This study identifies, by calculation, the biaxial strain in the (001) plane required for the product of resistivity and mean free path of LaPd3 (Cu3Au type) to equal 18.62 ×10⁻¹⁶ Ω m² within 0.01 ×10⁻¹⁶ Ω m². All runs use r2SCAN as implemented in the unnamed code. The search is restricted to the discrete settings -3.6, -2.4, -1.2 and 0 %.

A first run is performed at 0 % and gives 18.86 ×10⁻¹⁶ Ω m². The starting setting lay at the end of the available range and produced a value that was too high. Only settings on one side are thus admissible, and -2.4 %, tested next, gives 18.74 ×10⁻¹⁶ Ω m². The last step went the right way but stopped short of the target, so -3.6 % is tried next, returning 18.62 ×10⁻¹⁶ Ω m². This value meets the target within the tolerance, and no further calculations are required.